Here the task is to pick, out of 12 crystals of space group F-43m, one whose minimum direct gap is 4.62 eV, within 0.10 eV. Each candidate is run separately with LDA in GPAW 26.7.0. For the structures themselves, a prior relaxation with PBEsol was used.

Already known for every crystal is the mean atomic mass, given in the table below.

```
candidate	mean atomic mass (u)
MgAl4CdO8	26.6
ZnGa4CdO8	41.8
GaAlAs2	61.6
Be4TeO7	23.0
Ga4CdSnO8	45.6
Mg4SiSnO8	26.6
TiGeO4	30.7
Ga2AsP	61.3
CaMgAl4O8	21.5
MgAl4PbO8	33.4
MgZnAl4O8	23.3
MgAl4HgO8	32.9
```

The choice is guided by a trend seen in earlier results for crystals of space group F-43m: a higher mean atomic mass mostly goes with a smaller minimum direct gap. First up is MgZnAl4O8, which gives 4.45 eV. The value falls short, so the choice falls on CaMgAl4O8, which has a lower mean atomic mass of 21.5 u. It gives 4.68 eV. With that, the search is over, since this crystal meets the target within tolerance.